Using UPET 0.3.1 with PET-OMAD-S, we search for the strain along [100] under uniaxial stress at which BaSrTi2O6 (Pm) has a density of 5.57 g/cm³, to within 0.01 g/cm³. Runs can be done at -3, -1.5, 0, +1.5 and +3 %, but not at any setting in between or beyond.

A first calculation at −1.5 % yields 5.66 g/cm³. Physics helps here: stretching a crystal usually lowers its density. As the current value is too high, we move to 0 %. The result is 5.64 g/cm³. The last step went the right way but not far enough, so the next run is at +1.5 %, further on. It gives 5.61 g/cm³. From a straight line through the two latest results, the target should be reached at about +3.5 %. Running at +3 %, the nearest option, gives 5.57 g/cm³. That falls close enough to 5.57 g/cm³, and the search is done.